This report covers a search among 12 point defects in crystals that contain tantalum for a substitution energy of 1.219 eV within 0.100 eV. Each candidate is calculated separately with PBE in VASP 6.6.1.

The candidates and their changes in volume per atom, as obtained in earlier calculations, are listed here.

```
candidate  crystal structure                      defect  change in volume (%)
Ta3Al3N8                R-3m   P-doped, cell of 28 atoms                   4.0
YTaC2                   R-3m   N-doped, cell of 28 atoms                  -0.4
BaTaO3      cubic perovskite  Sr-doped, cell of 40 atoms                  -0.6
Ta5NbC6                 P2/m  Ti-doped, cell of 24 atoms                  -0.7
HfTaAlC                P-3m1  Zn-doped, cell of 32 atoms                   0.1
Ta3Sb                  Pm-3n  Pb-doped, cell of 32 atoms                   0.5
HfTa2AlC2              P-6m2  Ga-doped, cell of 36 atoms                  -0.1
Ta4NbC5                 C2/m   B-doped, cell of 30 atoms                   0.5
TaNb3Al12               Pmmm   V-doped, cell of 32 atoms                  -0.9
TaNb2CN2                P3m1  Cl-doped, cell of 24 atoms                   3.0
TiTaSi2C4               P3m1   V-doped, cell of 32 atoms                  -1.0
TaAlB4                  Pmmm  Si-doped, cell of 24 atoms                   1.4
```

In earlier results for point defects in crystals that contain tantalum, changes in volume per atom and substitution energies mostly moved in the same direction: a larger change in volume per atom, a higher substitution energy. This trend guides the selection here.

1. The first candidate is N-doped YTaC2. Its substitution energy comes out as -2.106 eV.
2. Since the result is below target, Cl-doped TaNb2CN2 is chosen for its larger change in volume per atom of 3.0 %. It gives 1.160 eV.

That matches the target of 1.219 eV, so this crystal is the one sought. The search is complete after two runs.